**A search through crystals that contain silicon for a specific electronic permittivity**

To find which of 10 crystals that contain silicon has an electronic permittivity of 3.99 within 0.10, I calculated the electronic permittivity for one candidate at a time with r2SCAN in the unnamed code. The crystal structures were relaxed beforehand with PBE, not with the method used for these values.

From earlier calculations we already know the band gap of each candidate:

| candidate | structure | band gap (eV) |
|---|---|---|
| Si3N4 | P31c | 5.269 |
| TiSiC2 | P3m1 | 1.367 |
| ZrSi5N8 | I-4 | 3.792 |
| Ge2SiN4 | R3m | 2.357 |
| Zr3Si3N8 | Imm2 | 1.349 |
| Si2GeN4 | Pm | 4.009 |
| HfSi5N8 | I-4 | 3.879 |
| Si3Ge3N8 | P-6 | 3.478 |
| Si3Ge3N8 | Imm2 | 2.568 |
| Si3N4 | P6_3/m | 4.904 |

What helps in picking candidates is that, for crystals that contain silicon, earlier results mostly pair a larger band gap with a lower electronic permittivity. I started with Ge2SiN4, which gives 5.98. We are above the target, so I chose Si3Ge3N8 (P-6), which has a larger band gap (3.478 eV). The calculation gives 4.45. A linear estimate from the last two results suggests a band gap of about 3.815 eV. Among those left, ZrSi5N8 is closest with 3.792 eV. Its result is 5.05. With ZrSi5N8 the value went the wrong way, which shows that the band gap is not the only factor. To bring the value down, the next candidate needs a larger band gap. That is Si2GeN4, with 4.009 eV, which gives 4.29. The result is above the target, so I moved to a crystal with a larger band gap, namely Si3N4 (P6_3/m) (4.904 eV). That gives 4.04. So this crystal is the one, found after five runs.